In search of the right biaxial strain in the plane normal to [001]: the volume per atom of Sb (R-3m)

The aim here is to find the biaxial strain in the plane normal to [001] at which Sb (R-3m) attains a volume per atom of 30.71 Å³, to within 0.01 Å³. The answer comes from calculations with r2SCAN+rVV10, run in the unnamed plane-wave code. Calculations are available only at the following settings: -0.75, 0, +0.25, +0.44, +4.22 and +4.68 %.

At 0 %, the starting point, the calculation returns 30.67 Å³. It is well established that stretching a crystal usually gives it more volume. As the current result was too low, the setting +4.22 % was the sensible next choice, and it returned 31.79 Å³. Drawing a straight line through the last two points places the target near +0.15 %. The run is made at +0.25 %, the nearest possible setting, and returns 30.70 Å³. That is close enough to the target of 30.71 Å³, so the search stops after three runs.